**Crystals that contain tin screened by maximum zone-centre phonon frequency without LO shift**

Which of 13 crystals that contain tin has a maximum zone-centre phonon frequency without LO shift of 858.7 cm⁻¹, within 20.0 cm⁻¹? The maximum zone-centre phonon frequency without LO shift is calculated with r2SCAN+D3(BJ)-ATM in the unnamed plane-wave code, one candidate at a time.

For each candidate, the mean nearest-neighbour distance is already known from previous calculations. The table lists these values.

```
candidate	structure	mean nearest-neighbour distance (Å)
Cs2SnF6	Fm-3m	2.25
SnO2	Pbcn	2.03
Sr2HfSnO6	Fm-3m	2.20
ZrSn3S8	R-3m	2.57
Hf2SiSnO8	I-4m2	1.83
TiSnO4	I4_1md	1.97
HfSnO4	F-43m	1.92
SnO2	P4_2/mnm	2.05
SiGeSn2O8	I-4m2	1.75
SnO	P4/nmm	2.22
SnSiO4	F-43m	1.66
CaCdSn2P4	I-4	2.55
Ge3Sn3N8	Imm2	1.99
```

Earlier results for crystals that contain tin show that those with a larger mean nearest-neighbour distance mostly have a lower maximum zone-centre phonon frequency without LO shift. This guides the choice of the next candidate.

CaCdSn2P4 is calculated first. The result is 353.5 cm⁻¹. The result is below the target. A crystal with a smaller mean nearest-neighbour distance is next, Ge3Sn3N8 at 1.99 Å, and it gives 847.6 cm⁻¹. This crystal is the one that was looked for, and the search ends after two runs.